The question for this entry: which of 15 films that contain bromine has an ionisation energy of 5.38 eV, within 0.07 eV? We calculate the ionisation energy with PBE in VASP, one candidate at a time. Before starting, it helps to have the band gap of each candidate at hand. These values come from earlier calculations:

| candidate | crystal structure | film | band gap (eV) |
|---|---|---|---|
| Mg2PBr(11-20) | R3m | 12.7 Å | 1.0 |
| Mg3Br4F2(100) | I4/mmm | 3.9 Å | 2.4 |
| Mg4PBr5(10-10) | P-62m | 20.4 Å | 2.0 |
| RbMnBr3(10-10) | P6_3/mmc | 19.8 Å | 1.2 |
| MoSBr(001) | F-43m | 10.1 Å | 0.7 |
| CsGeBr3(11-20) | R3m | 4.0 Å | 2.9 |
| Si3Br(111) | – | 10 Å, H-capped, Br at the surface | 0.9 |
| Cd3Br4F2(100) | I4/mmm | 8.1 Å | 2.3 |
| Rb2SnBr6(111) | Fm-3m | 12.7 Å | 1.5 |
| CsPbBr3(010) | Pnma | 4.7 Å | 3.7 |
| Cs2CaZnBr6(110) | Fm-3m | 11.8 Å | 2.6 |
| Ag2BrCl(11-20) | R-3m | 4.1 Å | 2.9 |
| Cu3Ag2BrCl4(11-20) | R3m | 7.9 Å | 1.2 |
| Sr2IBrCl2(11-20) | R3m | 4.8 Å | 4.1 |
| RbBr(001) | – | 10 Å, Rb at the surface | 4.3 |

Among films that contain bromine, a larger band gap mostly goes with a higher ionisation energy, according to earlier results. This tells us where to look first.

We start with Ag2BrCl(11-20), which gives 6.55 eV. That is too high, so next we take a crystal with a smaller band gap: Si3Br(111), whose band gap is 0.9 eV. It gives 5.35 eV. That is close enough to 5.38 eV, and this crystal is the one we were after.